## Search over share of In replaced by Al for the target mean nearest-neighbour distance of In8Sb7As (Fmm2)

Runs with PBEsol in VASP 6.6.1 determine at which share of In replaced by Al the mean nearest-neighbour distance of In8Sb7As (Fmm2) equals 2.77 Å, within 0.01 Å. Our setup supports runs at 0, 25, 50, 87.5 and 100 % only.

Starting at 50 %, the calculation gives 2.66 Å.

The first result falls short of the target, but one point does not fix the direction. A run at 0 % gives 2.77 Å. The target of 2.77 Å is met within the tolerance, so no further run is needed.